# Finding a target Young's modulus among crystals of four elements

This entry searches 10 crystals of four elements for a Young's modulus of 75.8 GPa, within 10.0 GPa. Each candidate is calculated in turn with PET-OMat-S in UPET 0.3.1. The table lists the volume per atom of each candidate, taken from earlier calculations.

| candidate | volume per atom (Å³) |
|---|---|
| Na3BSe2S (Cc) | 23.63 |
| ZrHfNb2N4 (Pmc2_1) | 11.36 |
| K4NaAgCl6 (Cmmm) | 29.29 |
| MgCr4CuSe8 (F-43m) | 21.20 |
| ZrHfMo2N4 (Cm) | 10.90 |
| Pd3Pt2IrSi3 (Pm) | 14.67 |
| Al2Ga2Bi3As (Fmm2) | 30.87 |
| MgZnCd2S4 (Cm) | 23.84 |
| Sr3VMnO8 (R3m) | 14.47 |
| W3MoSi7Ge (Imm2) | 13.86 |

Earlier results for crystals of four elements show that a larger volume per atom mostly goes with a lower Young's modulus. This guides the choice of candidates. Starting with ZrHfMo2N4 gives 381.4 GPa. Above the target. The search turns to MgZnCd2S4, whose volume per atom is 23.84 Å³, a larger value. Its result is 55.6 GPa. A straight line through the last two results puts the target at a volume per atom of about 23.04 Å³. Of the candidates left, Na3BSe2S comes nearest, with 23.63 Å³. It gives 23.4 GPa. The run for Na3BSe2S went the wrong way. The volume per atom evidently does not settle the outcome by itself. Since the value was too low, the next candidate needed a smaller volume per atom. MgCr4CuSe8, at 21.20 Å³, was run and gave 67.8 GPa. That is close enough to 75.8 GPa. This crystal is the one looked for.